**Selecting from crystals that contain carbon a crystal with a chosen mean nearest-neighbour distance**

The task is to find which of 9 crystals that contain carbon has a mean nearest-neighbour distance of 2.3045 Å, within 0.0400 Å. The mean nearest-neighbour distance is calculated with r2SCAN+D3(BJ) in VASP, one candidate at a time.

What we know in advance is the mean atomic mass of each candidate, shown in the table below.

| candidate | mean atomic mass (u) |
|---|---|
| FeSn2C6N6 (P-3) | 30.0 |
| CuH4C5SN3 (P2_1) | 14.4 |
| CSO (R3m) | 20.0 |
| Sn5C3 (P-43m) | 78.7 |
| GeSiC2 (P-6m2) | 31.2 |
| Si4SnC5 (P3m1) | 29.1 |
| LiC12 (P6/mmm) | 11.6 |
| GeC (rock salt) | 42.3 |
| H10C15O2 (P-1) | 8.2 |

In earlier results for crystals that contain carbon, the crystals whose mean atomic mass is higher mostly have a mean nearest-neighbour distance that is larger. This trend guides the choice.

First we calculate H10C15O2, which gives 1.1502 Å. The result lies below the target. We therefore turn to a crystal with a higher mean atomic mass, namely Sn5C3 (78.7 u), and obtain 2.3256 Å. Since the result is within the tolerance, the search has found its crystal.